Searching crystals of space group R3m that contain sulfur for a target maximum zone-centre phonon frequency without LO shift

Which of these 14 crystals of space group R3m that contain sulfur has a maximum zone-centre phonon frequency without LO shift of 407.0 cm⁻¹, within 7.0 cm⁻¹? I calculated the maximum zone-centre phonon frequency without LO shift with PET-MAD-S 1.6 in UPET 0.3.1, one candidate at a time.

From earlier calculations I have the bulk modulus for every candidate:

```
candidate   bulk modulus (GPa)
Zn7Se3S4                 68.42
Mg2Cd2HgS5               58.05
Mg5TeS4                  52.26
ZnHgTeS                  50.35
AlCuSeS                  60.38
Hg5Te2Se2S               42.63
Cd5Te2Se2S               44.37
Mg4CdS5                  58.32
Zn5Te2Se2S               56.55
NaBiSeS                  39.15
Zn5Te4S                  50.75
Zn5TeSe2S2               62.23
Hg5Se2S3                 50.30
Cd3Hg2SeS4               56.18
```

The choice follows a trend seen earlier among crystals of space group R3m that contain sulfur, where a higher bulk modulus mostly goes with a higher maximum zone-centre phonon frequency without LO shift.

The search starts at Hg5Te2Se2S, whose maximum zone-centre phonon frequency without LO shift is 245.8 cm⁻¹. That is too low, so next is a crystal with a higher bulk modulus: Mg4CdS5, with 58.32 GPa. It gives 409.6 cm⁻¹. This crystal is the match, and the search is finished after two runs.